Selecting from crystals of space group P3m1 by minimum optical phonon frequency

The aim was to find, among 11 crystals of space group P3m1, a crystal with a minimum optical phonon frequency of 24.9 cm⁻¹ within 3.0 cm⁻¹. Calculations used PBEsol in the unnamed plane-wave code, one candidate after another. Earlier calculations provide the bulk modulus for all candidates. The table lists them.

```
candidate,bulk modulus (GPa)
Mg2ZnCdTe4,40
TaMo2SiC4,219
GaIn2As3,59
Hg4Te2SeS,47
Ta2Nb2CN3,331
ScIn5N6,138
WGeC2,206
ZrNb3Al2C2,171
TaSi3C4,215
TiNbN,229
ZnCd3Te4,43
```

For crystals of space group P3m1, earlier results show that the minimum optical phonon frequency is mostly higher where the bulk modulus is higher. The search made use of this.

We began with ZrNb3Al2C2, which gives 80.0 cm⁻¹. The value is too high. The next candidate, GaIn2As3, has a lower bulk modulus of 59 GPa and gives 38.4 cm⁻¹. The result exceeds the target. Mg2ZnCdTe4, with its lower bulk modulus of 40 GPa, gives 23.4 cm⁻¹. With 23.4 cm⁻¹, Mg2ZnCdTe4 meets the target. This took three runs.